### Progress report: thickness of a film with (110) faces and the surface energy of GaP (zinc blende)

The question for GaP (zinc blende) is at which thickness of a film with (110) faces its surface energy reaches 0.705 J/m², within 0.009 J/m². I am answering it with PBEsol calculations in Quantum ESPRESSO 7.5. Runs are possible only at 3.8, 7.7, 11.5 and 15.4 Å, so the answer has to come from these settings.

At 15.4 Å I get 0.889 J/m². Since the first value, taken at one end of the available settings, was too high, the remaining candidates all lie on a single side. Next comes 11.5 Å, and it gives 0.887 J/m². I kept going in the same direction, to 3.8 Å, since the last step was not large enough. This gave 0.706 J/m². This meets the target within the tolerance, so I concluded the search after three runs.